The minimum direct gap of NaTaN2 (R-3m) depends on the biaxial strain in the (11-20) plane. The setting at which it reaches 2.06 eV, within 0.01 eV, is located here by calculations with r2SCAN in VASP 6.6.1. It should be understood that results can be obtained solely at -2.4, -1.6, -0.8 and 0 %.

A first calculation at -0.8 % yields 2.13 eV. The result lies above the target. To establish which way to move, a second run is made at -1.6 %, yielding 2.06 eV. This result agrees with the target of 2.06 eV within the tolerance, and the search ends after two runs.